This search went through 13 sheets that contain cadmium to find one with an ionisation energy of 8.73 eV, within 0.06 eV, with the ionisation energy obtained for each candidate in turn from PBEsol calculations in Quantum ESPRESSO. The table below gives the mean nearest-neighbour distance for each candidate, taken from calculations made earlier.

```json
[
  {"candidate": "CdGeBr6", "mean nearest-neighbour distance (Å)": 2.527},
  {"candidate": "TiCdCl6", "mean nearest-neighbour distance (Å)": 2.376},
  {"candidate": "CdMoSO6", "mean nearest-neighbour distance (Å)": 1.744},
  {"candidate": "TiCdBr5Cl", "mean nearest-neighbour distance (Å)": 2.484},
  {"candidate": "TiCdBrCl5", "mean nearest-neighbour distance (Å)": 2.392},
  {"candidate": "CdMoSeO6", "mean nearest-neighbour distance (Å)": 1.805},
  {"candidate": "TiCdBr6", "mean nearest-neighbour distance (Å)": 2.537},
  {"candidate": "ZnCdCl4", "mean nearest-neighbour distance (Å)": 2.487},
  {"candidate": "CaCdCl4", "mean nearest-neighbour distance (Å)": 2.651},
  {"candidate": "CdGeCl6", "mean nearest-neighbour distance (Å)": 2.351},
  {"candidate": "Sc2CdSe4", "mean nearest-neighbour distance (Å)": 2.545},
  {"candidate": "TiCdBr3Cl3", "mean nearest-neighbour distance (Å)": 2.437},
  {"candidate": "CdMoTeO6", "mean nearest-neighbour distance (Å)": 1.870}
]
```

The choice of the next candidate followed earlier results for sheets that contain cadmium, in which a larger mean nearest-neighbour distance was mostly accompanied by a lower ionisation energy.

The first candidate was CdMoTeO6, whose ionisation energy came out at 8.02 eV.

Because the last result was too low, CdMoSO6, with a smaller mean nearest-neighbour distance of 1.744 Å, was calculated next and gave 8.76 eV.

This was the crystal we had been looking for, and the search ended there.